We look for a crystal among 15 films with (110) faces whose electron affinity is 0.8 eV, to within 0.1 eV. Each candidate is calculated in turn with r2SCAN, using VASP. The following table lists the band gap of each candidate, taken from earlier calculations.

```
candidate	crystal structure	film	band gap (eV)
TaNO(110)	P2_1/c	7.0 Å	2.130
WSnO4(110)	I4_1md	9.5 Å	2.080
InCuTe2(110)	I-42d	6.7 Å	0.641
ZnO(110)	rock salt	9.0 Å	0.452
Na3BrCl2(110)	I4/mmm	11.4 Å	5.550
CaBrCl(110)	P2/m	10.6 Å	5.162
AgGaS2(110)	I-42d	8.0 Å	2.147
BiAsSe(110)	Pnma	7.0 Å	0.502
ZnSnAs2(110)	I-42d	10.3 Å	0.562
CdSe(110)	zinc blende	10.8 Å	1.640
NaNO2(110)	Imm2	15.2 Å	2.763
GeSn(110)	zinc blende	10.8 Å, H-capped	0.768
Na2Se(110)	antifluorite	14.5 Å	2.552
K2SiF6(110)	Fm-3m	5.7 Å	7.944
InSb(110)	zinc blende	4.6 Å	1.295
```

For films with (110) faces, previous results indicate that the electron affinity is mostly smaller where the band gap is larger. This trend is used to choose candidates.

1. The first candidate is Na2Se(110), and its electron affinity comes out as 2.2 eV.
2. Since the value is too high, the next candidate is CaBrCl(110), with a larger band gap of 5.162 eV. Its result is 2.0 eV.
3. The result lies above the target. We therefore move to a larger band gap and calculate K2SiF6(110) (7.944 eV), which yields 0.8 eV.

This is the crystal that was looked for, so the search ends here.